For WSe2 (P6_3/mmc), the question is which biaxial strain in the (0001) plane brings the density to 9.405 g/cm³ within 0.010 g/cm³. Calculations with PBE+D3(BJ) in GPAW were used to find out. For this part of the report, the only settings that could be modelled were -0.5, 0, +0.5 and +1 %.

A first run was made at 0 %, and the result is 9.553 g/cm³. It is known that stretching a crystal usually lowers its density. As the result up to this point was too high, this pointed towards +0.5 %, which gave 9.476 g/cm³. A linear estimate based on the last two runs gives about +0.96 %. The nearest available setting is +1 %, and there the result is 9.400 g/cm³. This is close enough to 9.405 g/cm³ to meet the tolerance, and so the search ended.